To find the pressure that gives In2Ge2O7 (C2/m) a minimum direct gap of 3.600 eV (within 0.030 eV), we ran a series of HSE06@PBE calculations in GPAW. Keep in mind that the geometries come from an earlier relaxation with PBE. For this question, the choice is limited to 0, 3, 6 and 12 GPa, since those are the only settings at which runs are possible.

We start at 0 GPa. This gives 3.405 eV. We began at the edge of the range of settings, and the value fell short. The search can only continue on the remaining side, and the next candidate is 3 GPa, giving 3.595 eV. That result is close enough to the target, and the search ends.